The question here is which strain along [11-20] under uniaxial stress gives HfOsSi (P-62m) a transverse strain of 0.439 %, within 0.070 %. It is answered by a series of PET-OMAD-S calculations in UPET. Calculations are available only at the settings -2.4, -1.2, +1.2 and +2.4 %.

The first run, at +1.2 %, gives −0.361 %. The value so far is too low. Since a crystal that is stretched in one direction usually shrinks across it, the next run used −1.2 %, which gave 0.391 %. That result is within the tolerance, and the search is complete after two runs.